### Strain along [0001] under uniaxial stress and the volume per atom of V3AlO6 (R3)

Using VASP 6.6.1 with PBE, runs for V3AlO6 (R3) at different values of strain along [0001] under uniaxial stress are made until the volume per atom comes within 0.01 Å³ of 9.94 Å³. We can run at -1.2, 0, +1.2 and +2.4 %, with nothing in between.

First run at 0 %: 9.85 Å³. Because stretching a crystal usually gives it more volume, a value that is too low means stepping toward +2.4 %. Result: 9.94 Å³. Close enough to 9.94 Å³. Done after two runs.